Locating a wanted elastic constant C11 among crystals of space group P4/mmm

Here the question is which of 10 crystals of space group P4/mmm reaches an elastic constant C11 of 147 GPa, within 7 GPa. We answer it by calculating one candidate after another with MACE-MPA-0 in MACE. The following table reports the volume per atom of each candidate as known from earlier calculations.

```
candidate   volume per atom (Å³)
Nb4Cu3Ir                  15.322
LuMgNO                    11.829
Sr2HfMnO6                 13.004
Sc2BiBrO4                 18.610
PtRuW6                    15.639
Sr3Hf2NbO9                14.005
Sc3AuRu2                  17.561
Cu6PbSb                   15.099
ZnCr2Ni3                  11.497
CrFe2CoNi8                11.157
```

The search draws on a trend among crystals of space group P4/mmm: in earlier results, those with a larger volume per atom mostly show a lower elastic constant C11.

For the first candidate, ZnCr2Ni3, the calculation gives 274 GPa. Too high, so we pick a crystal with a larger volume per atom. The choice is Nb4Cu3Ir, at 15.322 Å³, which gives 253 GPa. Since the value is too high, the search moves to Sc2BiBrO4, whose volume per atom is larger at 18.610 Å³. Its result is 152 GPa. This crystal is the one the search looks for, so the search ends.